Tuning the density of AlGaAsN (P3m1) by share of Al replaced by B

For AlGaAsN (P3m1), we seek the share of Al replaced by B at which the density equals 5.115 g/cm³ within 0.040 g/cm³, using PET-OMat-S calculations in UPET 0.3.1. For reference, the available settings are 0, 25, 50, 75 and 100 %, and no others.

At 100 %, the first calculation yields 5.341 g/cm³. A value above the target at the outermost setting leaves settings on one side only. The next, 50 %, yields 4.888 g/cm³. The last two points define a straight line that meets the target at about 75 %. At 75 %, the closest available setting, the value is 5.099 g/cm³. With this, the target of 5.115 g/cm³ is reached within the tolerance, and no further runs are needed.